# Matching a wanted maximum zone-centre phonon frequency without LO shift within crystals of space group I4/mmm

Candidates come from a set of 11 crystals of space group I4/mmm, and PET-MAD-S 1.6 calculations in UPET 0.3.1 give the maximum zone-centre phonon frequency without LO shift of each in turn until one reaches 246 cm⁻¹, within 20 cm⁻¹.

The following table gives the mean atomic mass of the candidates, known before the search.

```
candidate   mean atomic mass (u)
Ba2ZnH6                     38.5
Zr3Ta2CN4                   70.4
Nb2V3C5                     39.9
Cu2AgPt                    107.5
Nb8Au                      104.5
Zr2TaC2N                    66.9
YPd2Si2                     71.6
Ag3Pt                      129.7
LaYSi                       85.3
MgPb2TeSe2                 120.7
Zr2HfTi2N5                  52.7
```

The search draws on earlier results for crystals of space group I4/mmm, which show that a higher mean atomic mass mostly comes with a lower maximum zone-centre phonon frequency without LO shift. First, we calculate Zr3Ta2CN4 and obtain 573 cm⁻¹. Too high, so we turn to Nb8Au, whose mean atomic mass of 104.5 u is higher. It gives 220 cm⁻¹. To bring the result up toward the target, we choose a lower mean atomic mass: LaYSi with 85.3 u, giving 249 cm⁻¹. This crystal matches the target of 246 cm⁻¹, so no further candidate is needed.